This section follows a search for the pressure that gives CdAs2O6 (P-31m) an isotopically pure lattice thermal conductivity at 300 K of 11.80 W/(m K), within 0.20 W/(m K), the isotopically pure lattice thermal conductivity at 300 K being calculated with PBEsol in Quantum ESPRESSO 7.5. It should be kept in mind that the available settings are restricted to 0, 1.5, 3 and 6 GPa, and no calculation can be performed between or beyond them.

We begin at 0 GPa, where the calculation gives 10.05 W/(m K).
Since the first run used a boundary setting and fell short of the target, there was no choice about the direction in which to proceed. The following run, with 1.5 GPa, gave 10.96 W/(m K).
Drawing a straight line through the last two points, one expects the target near 2.9 GPa. The run at 3 GPa, the nearest setting to this, yields 11.82 W/(m K).
That is close enough to 11.80 W/(m K), so no further run is needed.

For reference, the table below lists every run discussed so far, arranged in the sequence in which each was made.

| pressure (GPa) | lattice thermal conductivity at 300 K, single isotopes (W/(m K)) |
|---|---|
| 0 | 10.05 |
| 1.5 | 10.96 |
| 3 | 11.82 |